Using VASP with PBE+U, we go through 12 crystals of space group I-42d, one at a time, to find a formation energy of -0.322 eV/atom within 0.040 eV/atom.

From earlier calculations we already know the volume per atom of each candidate:

\begin{tabular}{lr}
\hline
candidate & volume per atom (Å³) \\
\hline
Rb5FeCo2O6 & 20.35 \\
MnCr2F12 & 15.45 \\
Rb5Fe2NiO6 & 20.41 \\
Rb5VFe2O6 & 21.08 \\
Rb3K2Fe3O6 & 19.99 \\
K5VFe2O6 & 19.09 \\
Rb5MnFe2O6 & 21.01 \\
FeAs2F12 & 14.86 \\
GdGaSn2 & 26.02 \\
Cs5MnFe2O6 & 23.70 \\
Cs5Mn3O6 & 24.23 \\
Cs2Rb3Fe3O6 & 21.81 \\
\hline
\end{tabular}

Earlier results for crystals of space group I-42d show that those with a larger volume per atom mostly have a higher formation energy. We use this to guide the choice. Our first calculation is for Rb5FeCo2O6, and it gives a formation energy of -1.497 eV/atom. With the result below the target, the next choice is GdGaSn2, which has a larger volume per atom of 26.02 Å³. Its result is -0.350 eV/atom. That meets the target of -0.322 eV/atom, and this crystal is the one we were after.